We search among 13 crystals that contain cadmium for a crystal with a minimum direct gap of 5.639 eV, within 0.040 eV. We calculate the minimum direct gap for one candidate at a time with HSE06@PBE in GPAW. A preceding relaxation with PBEsol provides the crystal structures used here. All candidates come with a known mean atomic mass, given in the following table.

```
candidate,mean atomic mass (u)
NaLaCd4P4 (P2/m),74
Zn2CdHgS4 (Cm),72
BeCd2HgS4 (Pmm2),70
Zn2Cd2TeSe3 (P3m1),90
CdPbTe2 (Cm),144
Al2CdTe2Se2 (C2),83
ZnCd6Te6S (Cm),110
ZnIn4CdSe8 (C2),91
K4CdP2 (R-3m),47
Zn3CdF8 (C2/m),38
CdSnTe2 (P-4m2),122
Cd3HgS4 (P-4m2),83
Mg2Zn3Cd3O8 (P3m1),44
```

The choice of candidates follows a trend seen in earlier results for crystals that contain cadmium. In these, a higher mean atomic mass usually comes with a smaller minimum direct gap. The search begins with Zn2Cd2TeSe3, which yields 1.350 eV. A lower mean atomic mass should raise the result, so we calculate Mg2Zn3Cd3O8, with 44 u, and find 1.691 eV. The result lies below the target, which points to Zn3CdF8 with its lower mean atomic mass of 38 u. It yields 5.619 eV. With this result inside the tolerance, the search identifies this crystal and concludes after three runs.